At what share of Pd replaced by Cu does the maximum atomic spin moment of NiAgAuPd (Cm) reach 0.29 μB, within 0.01 μB? Calculations with PBE in the unnamed code answer the question. The calculations could be run only at 0, 11.11, 16.67 and 25 %.

At 11.11 %, the first calculation yields 0.47 μB. The value is too high. One run cannot tell us the direction, so we try 0 % next. The result is 0.48 μB. Wrong direction, then. The search switches to the other side, at 25 %, which yields 0.29 μB. It lies within the tolerance of the target. No further run is needed.